Search for the biaxial strain in the (100) plane that brings the band gap of GeSnTe2 (C2/m) to 0.20 eV, within 0.01 eV. The values are calculated with r2SCAN in VASP. The set of possible settings is fixed. It consists of -1.5, 0, +0.75 and +1.5 %.

Start at 0 %. Result: 0.18 eV.

This is too low. One run does not show the direction. A second run at +1.5 % gives 0.23 eV.

The last two runs define a straight line. It hits the target near +0.60 %. The run at +0.75 %, the nearest setting, gives 0.20 eV.

The target was 0.20 eV. This result is within the tolerance, so the search ends.